# Tuning the surface energy of VO2 (P4_2/mnm) by thickness of a film with (100) faces

Question: at which thickness of a film with (100) faces does the surface energy of VO2 (P4_2/mnm) reach 0.82 J/m², within 0.01 J/m²? Calculations with PBEsol in the unnamed plane-wave code are used to answer it. Runs are available only at 4.5, 6.8, 9.1 and 11.3 Å.

Starting at 6.8 Å yields 0.77 J/m². That is too low, and one run does not show which way to go. A second run at 11.3 Å gives 0.69 J/m². The value moved away from the target. At 4.5 Å, on the other side, it is 0.82 J/m². That is within tolerance of the target, so the search stops here.